### Finding the biaxial strain in the (11-20) plane that gives Si3N4 (P31c) a target minimum direct gap

This page tracks a search for the biaxial strain in the (11-20) plane that brings the minimum direct gap of Si3N4 (P31c) to 4.49 eV within 0.01 eV, with each run done in Quantum ESPRESSO at the PBEsol level. Only the settings -1.5, -1, -0.5 and 0 % are available for runs, so the search is limited to these.

Starting from 0 %, the result is 4.60 eV. The first run used the setting at the very end of the range, and its result came out too high. That leaves only the settings on one side of it, so the next run used -1 %, which gave 4.49 eV. This meets the tolerance, and the search is finished.